For ZnSe (wurtzite) I look for the thickness of a film with (10-10) faces at which the band gap comes to 1.463 eV, within 0.040 eV, using PBEsol calculations in VASP. The crystal structures had been relaxed beforehand with a different method, PBE. For this question I work with the settings 3.5, 7, 10.5 and 14 Å only, because those are the ones at which a run can be done.

At 3.5 Å I obtain 2.205 eV. My first run used a setting at one end of the range, and the value came out too high. That leaves settings on one side only, so I try 10.5 Å next, which gives 1.581 eV.

That moved in the right direction, though not far enough. The next run is at 14 Å, further on, and gives 1.464 eV. With 1.464 eV at 14 Å, I have reached 1.463 eV within the tolerance, after three runs in total.

All the runs I went through are set out below in the order in which they were done.

| thickness (Å) | band gap (eV) |
|---|---|
| 3.5 | 2.205 |
| 10.5 | 1.581 |
| 14 | 1.464 |